At which biaxial strain in the (0001) plane does the density of LaGaO3 (R-3c) come to 6.67 g/cm³? The tolerance is 0.02 g/cm³. To answer this, I ran PET-OMat-S calculations in UPET. Runs are possible only at the following settings: 0, +1.2, +2.4 and +3.6 %.

At 0 %, the first run gives 6.99 g/cm³.
So far the result is too high. Since stretching a crystal usually lowers its density, the next setting should be +2.4 %. The run with +2.4 % gives 6.77 g/cm³.
Following a straight line through the last two points, the target lies near +3.5 %. The next run is therefore at +3.6 %. It gives 6.66 g/cm³.
This value is close enough to 6.67 g/cm³. No further runs are needed.